At which pressure does the lattice parameter c of ZrO2 (P4_2/nmc) reach 5.189 Å, within 0.004 Å? This was determined by PBE calculations in VASP 6.6.1. Runs can be carried out at 0, 2, 4 and 6 GPa and at no other settings.

At 0 GPa, the initial calculation yields 5.280 Å. The result up to this point is too high. Given that pressure usually shortens the lattice parameters, the setting 2 GPa is taken next, and it gives 5.247 Å. A linear estimate from the last two results places the target near 5.5 GPa, so the next run is made at 6 GPa, yielding 5.190 Å. The tolerance is satisfied with this run, which concludes the search after three runs.